A crystal with a chosen minimum direct gap among crystals of three elements

Among 13 crystals of three elements, the task is to find one with a minimum direct gap of 4.6 eV, within 0.1 eV. Candidates were run with PBEsol in VASP, one by one. Previous calculations already provide the mean nearest-neighbour distance for all candidates. They are collected in the table.

| candidate | mean nearest-neighbour distance (Å) |
|---|---|
| BaMoO4 (I4_1/a) | 1.9321 |
| ThTi2O6 (C2/m) | 1.9363 |
| Li7AgO4 (R-3m) | 1.8155 |
| Ti2Si3C5 (P3m1) | 1.9199 |
| Si3SnO8 (Cmmm) | 1.8094 |
| K2CO3 (C2/c) | 1.7731 |
| Sc2AsN (P3m1) | 2.2242 |
| TiSi3O8 (C2/m) | 1.7900 |
| Al3Ga2P5 (R3m) | 2.3612 |
| NbTlC2 (P6_3mc) | 2.0814 |
| CdPb3Te4 (R-3m) | 3.1420 |
| Mg2SiO4 (Imma) | 1.7874 |
| MgZnO2 (Ima2) | 1.9685 |

For crystals of three elements, previous calculations suggest a simple rule: where the mean nearest-neighbour distance is larger, the minimum direct gap is mostly smaller. The next candidate is picked accordingly. First in line is ThTi2O6. Its minimum direct gap is 3.2 eV. The result lies below the target. We therefore moved to a smaller mean nearest-neighbour distance and tried Mg2SiO4 (1.7874 Å), which gives 4.6 eV. That matches the target of 4.6 eV, and the search ends with this crystal.